The strain along [0001] under uniaxial stress at which Rb4VGaF12 (P-3m1) reaches the uniaxial stress I was after

Using PBEsol in the unnamed plane-wave code, I looked for the strain along [0001] under uniaxial stress at which the uniaxial stress of Rb4VGaF12 (P-3m1) equals -0.169 GPa to within 0.040 GPa. I could only run the calculations at -3, -1.5, +1.5 and +3 %, so the answer has to come from those settings.

I began with +3 %, which gives 0.329 GPa. So far the value was too high. It is well established that more stretching needs more tensile stress, so the next setting to try was -1.5 %, and it gave -0.189 GPa. That result lies within the tolerance, so two runs were all it took. Interpolated between the runs, the point of exactly -0.169 GPa comes at about -1.33 %.